For GaSe (single layer), the electron affinity is to be brought to 3.149 eV, within 0.030 eV, by varying the biaxial strain in its plane. Calculations with HSE06@PBE in GPAW supply the values. Prior to the calculations, each structure was relaxed using PBEsol. Calculations are available only at -1.2, 0, +1.2 and +2.4 %.

At 0 %, the starting point, the result is 3.301 eV.

Since the value is too high and one run cannot indicate the direction, -1.2 % is tried next and gives 3.154 eV.

With the target at 3.149 eV, the result falls within the tolerance. The search therefore stops.